### Locating the pressure at which BN (wurtzite) attains a target Young's modulus

The target is a Young's modulus of 849 GPa ± 3 GPa for BN (wurtzite). The pressure is varied and each setting is evaluated with PET-OMAD-S in UPET. Calculations are available only at the following settings: 0, 4, 8 and 16 GPa.

Starting at 0 GPa, the calculation returns 812 GPa. With the first result, obtained at the end of the range, lying below the target, the remaining candidates all lie on one side. 4 GPa follows and yields 833 GPa. The linear estimate is 7.0 GPa. The nearest setting, 8 GPa, is calculated next and gives 850 GPa. The target of 849 GPa is thus reached within tolerance after three runs.